Screening of crystals of space group Imm2 by maximum zone-centre phonon frequency without LO shift

This entry records a search among 9 crystals of space group Imm2 for one with a maximum zone-centre phonon frequency without LO shift of 597.0 cm⁻¹, to within 20.0 cm⁻¹. Candidates are calculated one after another using PET-OMat-S in UPET.

Earlier calculations provide the mean nearest-neighbour distance for every candidate, as given in the following table.

```
candidate    mean nearest-neighbour distance (Å)
Ti2TaAl8W                                  2.703
Pb3TeSeS                                   3.054
Nb3CrN4                                    2.165
NbNiPt                                     2.709
ZrNb2Ru2N5                                 2.155
Mg4CdSe4S                                  2.572
Ta2Mo2Si7Ge                                2.662
TaNbFe2O8                                  1.977
In3SbAsP                                   2.682
```

For crystals of space group Imm2, previous results indicate that the maximum zone-centre phonon frequency without LO shift is mostly lower when the mean nearest-neighbour distance is larger. This is used to order the candidates.

The first calculation, for Ta2Mo2Si7Ge, yielded 374.5 cm⁻¹.

Too low. Following the rule of thumb, ZrNb2Ru2N5 was chosen next for its smaller mean nearest-neighbour distance of 2.155 Å, and it gave 555.5 cm⁻¹.

Drawing a straight line through the previous two results pointed to a mean nearest-neighbour distance of about 2.039 Å. Among those left, TaNbFe2O8 (1.977 Å) was closest. Its result was 805.2 cm⁻¹.

The search ends here without a match. On the results so far and the rule that guided the search, the wanted crystal should have a mean nearest-neighbour distance between 1.977 Å and 2.155 Å, yet none of the untried candidates falls in that range. The closest result was that of ZrNb2Ru2N5, at 555.5 cm⁻¹.